This page records a search for the shear strain between [11-20] and [1-100] that brings the minimum direct gap of AlGa4P5 (R3m) to 1.53 eV (tolerance 0.02 eV), using PBEsol in VASP. Runs are possible at 0, +2.25, +4.5 and +6.75 % and at no other settings.

I began with +2.25 % and got 1.65 eV. That is too high, and one run does not show which way to go, so I tried 0 %. It gives 1.74 eV.

A straight line through the last two runs reaches the target at about +5.2 %. The nearest setting available is +4.5 %, which gives 1.54 eV. That is close enough to 1.53 eV, so I ended the search here.